### Tuning the strain normal to the plane of WMo (Cmmm) by biaxial strain in the (010) plane

The aim is to find the biaxial strain in the (010) plane at which the strain normal to the plane of WMo (Cmmm) reaches -0.6 %, within 0.1 %. Calculations with PBE in Quantum ESPRESSO are used to answer this. Runs can be carried out at -1.5, -0.75, +0.75 and +1.5 %, and at no other settings.

For the first run, at -0.75 %, the value obtained is 0.7 %.

It is known that a crystal that is stretched in a plane usually gets thinner across it. With the current value too high, the search therefore continues at +1.5 %, where the result is -1.3 %.

The last two runs, joined by a straight line, point to roughly +0.71 %. Since +0.75 % is the nearest setting available, it is calculated next and gives -0.7 %.

Since the target of -0.6 % is met within the tolerance, the search stops here.